## Adjusting the share of Si replaced by Ge to reach a set shear modulus in Si (diamond)

We sought the share of Si replaced by Ge at which the shear modulus of Si (diamond) reaches 54 GPa to within 1 GPa, using PBE calculations in VASP. Runs are available at 0, 25, 50, 75 and 100 % and at no other settings.

At 25 %, the initial run gave a value of 59 GPa. As this exceeds the target and the direction of change was not yet known, we performed a further calculation at 50 %, which yielded 57 GPa. The last step moved in the right direction but not far enough, so the next calculation was made further on, at 75 %. It gave 52 GPa. No setting met the tolerance. The target of 54 GPa lies between the results for 50 % and 75 %, which are neighbouring settings, but neither result is close enough. The nearer of the two is 75 %, with 52 GPa, and linear interpolation between them places the target at about 65 %.